At what pressure does SiGe (P3m1) reach a lattice parameter a of 3.884 Å, to within 0.004 Å? I run r2SCAN calculations in the unnamed code to answer that. I can run the calculations at 0, 1.5, 3, 4.5 and 6 GPa and at no other settings.

At 0 GPa, the first run comes out at 3.914 Å. The value so far is too high. Since pressure usually shortens the lattice parameters, I move to 3 GPa, which gives 3.871 Å. A straight line through the last two runs reaches the target at about 2.1 GPa. The nearest setting available is 1.5 GPa, and it gives 3.892 Å. Although 3.884 Å falls between the results for the neighbouring settings 1.5 GPa and 3 GPa, neither of them comes within the tolerance, so the search ends without a match. Of the two, 1.5 GPa comes closest with 3.892 Å, and interpolating linearly between them puts the target near 2.1 GPa.